Which of the films with (110) faces has the wanted ionisation energy

Which of 13 films with (110) faces has an ionisation energy of 5.04 eV, within 0.20 eV? The ionisation energy is calculated with HISS in the unnamed code, one candidate at a time. The crystal structures were relaxed beforehand with HSE06.

The band gap of the candidates, from earlier calculations, is as follows.

| candidate | crystal structure | film | band gap (eV) |
|---|---|---|---|
| ZrO2(110) | P2_1/c | 10.9 Å | 6.037 |
| NiMoO4(110) | Cmcm | 9.4 Å | 3.891 |
| Ga2GeTe(110) | I-42d | 12.6 Å | 1.319 |
| CdSn4Se5(110) | I4/m | 13.2 Å | 1.065 |
| Sr2ZnAsP(110) | Cmc2_1 | 12.2 Å | 1.429 |
| Sr2SnO4(110) | Cmce | 10.4 Å | 4.576 |
| SrGeF6(110) | Fm-3m | 8.9 Å | 7.861 |
| La2SeNF(110) | C2/m | 11.4 Å | 3.321 |
| HfO2(110) | Pca2_1 | 7.2 Å | 5.948 |
| ZnMoO4(110) | P2/c | 7.2 Å | 4.721 |
| Cd2SeS(110) | I-42d | 6.3 Å | 2.891 |
| MgHgTe2(110) | I-42d | 11.4 Å | 2.388 |
| In2GeTe(110) | I-42d | 6.8 Å | 1.000 |

For films with (110) faces, earlier results show that band gap and ionisation energy mostly rise together: a larger band gap usually means a higher ionisation energy. The choice follows from this.

First, ZnMoO4(110) is calculated. The result is 9.72 eV.

This is too high, so the next candidate should have a smaller band gap: In2GeTe(110), with 1.000 eV. It gives 5.13 eV.

Since this result lies within the tolerance, this crystal is the one sought.